## Pressure as a control on the minimum direct gap of AlB3N4 (Imm2)

The aim is to find the pressure at which AlB3N4 (Imm2) attains a minimum direct gap of 2.67 eV, to within 0.01 eV. Calculations with PBE+D2 in Quantum ESPRESSO provide the answer. A prior relaxation with PBE+D3(BJ) supplies the crystal structures for these calculations. We restrict the runs to 0, 0.5, 1, 1.5 and 2 GPa, and no intermediate settings are computed.

The first run, at 0 GPa, gives 2.77 eV.

With the first run at the edge of the range and its value too high, every remaining candidate lies on one side. The search turns to 1 GPa and obtains 2.72 eV.

A straight line through the last two runs reaches the target at about 2.00 GPa. The nearest available setting is 2 GPa, and it gives 2.67 eV.

With this result inside the tolerance, the search concludes.